For MoTeSe (P-3m1), which biaxial strain in the (0001) plane gives a band gap of 0.492 eV, within 0.010 eV? I find out by running rev-vdW-DF2 calculations in VASP. Keep in mind that the calculations cover just -2.4, -1.2, 0, +1.2 and +2.4 %. Values in between were not computed.

I start at +1.2 % and get 0.388 eV.

The result falls short of the target, and a single run gives no direction. I therefore try +2.4 %, which yields 0.349 eV.

I fit a straight line to the last two runs and read off about -2.0 %. The run at -2.4 %, the nearest available setting, gives 0.525 eV.

A straight line through the last two runs reaches the target at about -1.5 %. The nearest setting available is -1.2 %, and it gives 0.472 eV.

Neither -2.4 % nor -1.2 % gives a result within the tolerance, although they are neighbours and 0.492 eV lies between their results. There is no setting in between to try. The closest is -1.2 %, at 0.472 eV, and a straight line between the two results suggests about -1.7 %.